Mean nearest-neighbour distance of Ni2AgSn (Heusler) as a function of biaxial strain in the (111) plane

Target: a mean nearest-neighbour distance of 2.600 Å for Ni2AgSn (Heusler), within 0.003 Å. Setting: biaxial strain in the (111) plane. Method: PBEsol in the unnamed plane-wave code. Runs can be done only at 0, +0.8, +1.6 and +2.4 %, and at no other settings.

We start at 0 %, which gives 2.636 Å. Run one used an extreme setting, and its value was too high. That leaves settings on one side only, and +0.8 % comes next, giving 2.618 Å.

Using a straight line through the two latest runs, the estimate is about +1.60 %. The nearest setting available is +1.6 %. Result: 2.601 Å. This result is within tolerance, and the search is done.